Which of 11 sheets that contain aluminium has a minimum direct gap of 2.27 eV, within a tolerance of 0.10 eV? To answer this, the minimum direct gap is computed for each candidate in turn with LDA in GPAW.

Earlier calculations provide the mean nearest-neighbour distance of each candidate, as listed in the following table.

```
candidate          form  mean nearest-neighbour distance (Å)
ScAlSe3    single layer                                2.427
AlN        single layer                                1.789
Al4Te2SeS  single layer                                2.439
Al4TeSeS2  single layer                                2.361
Al2SeS         2 layers                                2.364
AlP        single layer                                2.250
AlTe       single layer                                2.588
AlSe           4 layers                                2.432
AlSb       single layer                                2.524
AlCl3      single layer                                2.301
AlAs       single layer                                2.329
```

The choice of candidates rests on earlier findings for sheets that contain aluminium, according to which their mean nearest-neighbour distances and minimum direct gaps mostly vary in opposite directions.

The first candidate is AlP, and its minimum direct gap comes out at 2.59 eV. This result is too high, so a crystal with a larger mean nearest-neighbour distance is taken next: AlCl3, whose mean nearest-neighbour distance is 2.301 Å. It gives 5.47 eV. The result for AlCl3 moved away from the target, contrary to the rule of thumb, which shows that the mean nearest-neighbour distance does not determine the outcome alone. The search continues nonetheless. As the result is too high, AlTe is chosen next, its mean nearest-neighbour distance of 2.588 Å being larger. It produces 1.91 eV. A linear estimate from the last two results puts the target near a mean nearest-neighbour distance of 2.559 Å. Of the candidates still available, AlSb, at 2.524 Å, is closest, and its calculation yields 1.72 eV. For AlSb, the result moved away from the target in spite of the rule of thumb. Evidently the mean nearest-neighbour distance is not all that matters, and further candidates are considered. As the result is too low, AlSe is chosen next, its mean nearest-neighbour distance of 2.432 Å being smaller. It produces 2.25 eV. The result matches the target of 2.27 eV, so this crystal is the one sought, found after five runs.